**Al3GaO6 (R-3): setting the density through the choice of biaxial strain in the (0001) plane**

To find the biaxial strain in the (0001) plane at which Al3GaO6 (R-3) has a density of 4.14 g/cm³ (within 0.01 g/cm³), I ran a series of PBE calculations in ABINIT. It should be said that the calculations are restricted to -1, 0, +1 and +2 %.

At 0 %, the calculation gives 4.27 g/cm³. Because stretching a crystal usually lowers its density, and the current value is too high, the appropriate next step is +1 %. The run there gives 4.20 g/cm³. A straight line through the last two runs reaches the target at about +1.9 %. The nearest available setting is +2 %, which gave 4.14 g/cm³. This agrees with 4.14 g/cm³ within the tolerance, so no further runs are needed.